Sought is a crystal among 11 crystals that contain selenium whose band gap is 0.276 eV (within 0.060 eV). Candidates are calculated one after the other with PBE, using FLEUR MaX-R8.1. Prior to these calculations, the structures were relaxed with LDA.

Already available for all candidates is the mean atomic mass, as listed below.

| candidate | mean atomic mass (u) |
|---|---|
| In2Pd8Se (P4/mmm) | 105 |
| GeSe (R3m) | 76 |
| Hg2SeS (R3m) | 128 |
| Cd3HgTe2Se2 (Pmm2) | 119 |
| Ge3TeSeS (P3m1) | 76 |
| Hg6SeS5 (P3m1) | 120 |
| Zn2SeS (R3m) | 60 |
| Zn3CdTe2SeS (P3m1) | 84 |
| ZnSe (zinc blende) | 72 |
| Cd5Te3Se2 (R-3m) | 110 |
| Cd2SeS (R3m) | 84 |

Among crystals that contain selenium, a higher mean atomic mass has mostly been found together with a smaller band gap in earlier results. The choice of the next candidate was guided by this.

First, Zn3CdTe2SeS is tried, giving 0.000 eV.

The value lies below the target, and a candidate with a lower mean atomic mass is taken: GeSe (76 u), which gives 0.259 eV.

The target of 0.276 eV is met within the tolerance, so this crystal is the one that was looked for.